We look among 10 crystals of space group P6/mmm that contain copper for a c-axis product of resistivity and mean free path of 7.29 ×10⁻¹⁶ Ω m², within 0.09 ×10⁻¹⁶ Ω m². The c-axis product of resistivity and mean free path is computed for a single candidate at a time, using PBEsol in VASP. Earlier calculations give the volume per atom of each candidate. The table lists them.

```json
[
  {"candidate": "Ni3CuSn2", "volume per atom (Å³)": 15.683},
  {"candidate": "YCu5", "volume per atom (Å³)": 14.319},
  {"candidate": "Cu2W", "volume per atom (Å³)": 12.752},
  {"candidate": "TiCu2", "volume per atom (Å³)": 12.792},
  {"candidate": "Cu2Mo", "volume per atom (Å³)": 12.629},
  {"candidate": "TaCu2", "volume per atom (Å³)": 13.358},
  {"candidate": "InCu2", "volume per atom (Å³)": 14.642},
  {"candidate": "LiCu2", "volume per atom (Å³)": 12.223},
  {"candidate": "MgCu2", "volume per atom (Å³)": 14.019},
  {"candidate": "SrCu5", "volume per atom (Å³)": 15.388}
]
```

Among crystals of space group P6/mmm that contain copper, a larger volume per atom mostly goes with a larger c-axis product of resistivity and mean free path, according to earlier results. The search uses this to pick the next candidate.

For Cu2W, the first candidate, the c-axis product of resistivity and mean free path is 6.76 ×10⁻¹⁶ Ω m².

That falls short. Next is TaCu2, whose volume per atom is larger at 13.358 Å³. The calculation yields 7.38 ×10⁻¹⁶ Ω m².

That matches the target of 7.29 ×10⁻¹⁶ Ω m². The search ends here, after two runs.